The question addressed is which pressure gives GaIn3As4 (Amm2) a change in volume per atom of −6.206 % to within 0.400 %. The answer comes from a series of MACE-MPA-0 calculations in MACE. Runs are possible only at the following settings: 2, 4, 6 and 8 GPa.

The initial run is made at 2 GPa and returns −3.427 %.

With the starting setting at the edge of what is available and its result above the target, the search can only proceed in one direction. It moves to 4 GPa, where the calculation returns −6.315 %. Since the result falls inside the tolerance, the search is complete after two runs.